Adjusting biaxial strain in the (110) plane to obtain a given volume per atom for GaAlP2 (P-4m2)

Aim: the biaxial strain in the (110) plane that brings the volume per atom of GaAlP2 (P-4m2) to 19.90 Å³, within 0.03 Å³. Method: LDA in VASP 6.6.1. The set of settings I can compute is fixed to 0, +1.2, +2.4 and +3.6 %, and no other setting can be checked.

The first run, at +1.2 %, gives 20.15 Å³. So far the value is too high. It is known that stretching a crystal usually gives it more volume. I therefore choose 0 % as the next setting and obtain 19.91 Å³. This is close enough to 19.90 Å³, so no further run is needed.